# Matching a target longitudinal speed of sound within crystals that contain potassium

Task: among 8 crystals that contain potassium, find one with a longitudinal speed of sound of 2.205 km/s, within 0.200 km/s. I compute one candidate at a time, using PBE in SIESTA 5.4.2. Known mean atomic mass for all candidates:

\begin{tabular}{lrr}
\hline
candidate & structure & mean atomic mass (u) \\
\hline
KNbO3 & cubic perovskite & 36 \\
K4H3Br & Pm-3m & 30 \\
KTlBr2 & P-3m1 & 101 \\
KMnF3 & cubic perovskite & 30 \\
KTlI2 & P-3m1 & 124 \\
KTaO3 & cubic perovskite & 54 \\
KTlCl2 & P-3m1 & 79 \\
RbKH2 & R-3m & 32 \\
\hline
\end{tabular}

Earlier results for crystals that contain potassium show that those with a higher mean atomic mass mostly have a lower longitudinal speed of sound. I use this to choose candidates.

First candidate: KTlBr2. Result: 2.497 km/s. The result is above the target, so the next pick has a higher mean atomic mass. That is KTlI2, with 124 u, and it gives 2.199 km/s. This crystal meets the target. Done after two runs.